**Search among films with (11-20) faces by electron affinity**

Calculations with HSE06 in VASP are made, candidate by candidate, to find which of 11 films with (11-20) faces reaches an electron affinity of 2.32 eV within 0.07 eV. The geometries used here were obtained from an earlier relaxation with PBEsol. For each candidate, the band gap has been obtained in earlier calculations. The values are as follows.

```
candidate          crystal structure                    film  band gap (eV)
GaInAsP(11-20)                   R3m                   8.1 Å           1.86
Si3SnC4(11-20)                  P3m1                   8.0 Å           1.28
In4SbAsP2(11-20)                   –  9 Å, As at the surface           1.53
ScZnAlO4(11-20)                  R3m                   8.0 Å           4.77
LiScTe2(11-20)                   R3m                   4.6 Å           2.62
Ge2TeS(11-20)                    R3m                   6.0 Å           0.86
CdHgSeS(11-20)                   R3m                   6.4 Å           2.06
ZnBe3Se2S2(11-20)                R3m                   3.6 Å           4.75
CdPb3S4(11-20)                  R-3m                   8.2 Å           2.20
Si5Sn(11-20)                    P3m1         6.0 Å, H-capped           2.14
In2AsP(11-20)                    R3m                  10.6 Å           1.52
```

Earlier results for films with (11-20) faces show that those with a larger band gap mostly have a smaller electron affinity. For films with (11-20) faces, this is used to guide the choice. A value of 3.86 eV is calculated for the first candidate, In2AsP(11-20). A larger band gap is sought because the last value is too high. The candidate ZnBe3Se2S2(11-20) (4.75 eV) is taken and gives 2.33 eV. The target of 2.32 eV is met, so this is the crystal that was looked for.